Calculations with PBEsol in VASP are used to find the pressure at which TaAgP2 (R-3m) has a Fermi velocity of 4.097 ×10⁵ m/s, to within 0.020 ×10⁵ m/s. Calculations are available for 0, 2.5, 5 and 10 GPa only.

Starting at 0 GPa, a value of 3.972 ×10⁵ m/s is obtained. A value that is too low was obtained in the first run, which used the extreme setting. Only one side is therefore left, and 2.5 GPa is run next, giving 4.015 ×10⁵ m/s.

The target is estimated at about 7.3 GPa by a straight line through the last two points. A run at 5 GPa, the nearest available setting, gives 4.055 ×10⁵ m/s. Linear estimation from the last two results gives about 7.6 GPa. At 10 GPa, the nearest setting available, 4.135 ×10⁵ m/s is obtained. Neither 5 GPa nor 10 GPa, adjacent among the available settings, gives a result within the tolerance, although the target of 4.097 ×10⁵ m/s lies between them. The closest result, 4.135 ×10⁵ m/s, is obtained for 10 GPa. The target would be reached at about 7.6 GPa on a linear estimate.

The complete sequence of runs is given in the table below.

```
pressure (GPa),mean Fermi velocity (×10⁵ m/s)
0,3.972
2.5,4.015
5,4.055
10,4.135
```